Finding the strain along [110] under uniaxial stress that gives BaSrTi2O6 (P4/mmm) the wanted volume per atom

We want to find the strain along [110] under uniaxial stress that brings the volume per atom of BaSrTi2O6 (P4/mmm) to 12.401 Å³, within 0.007 Å³. The volume per atom is calculated with rigid-ion Morse, using LAMMPS. Calculations can be run only at the following settings: -2.4, -1.6, -0.8 and 0 %.

The search begins at -2.4 %. The result is 12.310 Å³. The value so far is too low. Since stretching a crystal usually gives it more volume, the next run moves to -0.8 %, which gives 12.402 Å³.

That is within the accepted range of the target, so the search finishes here. By interpolation between the runs, the setting for exactly 12.401 Å³ is about -0.817 %.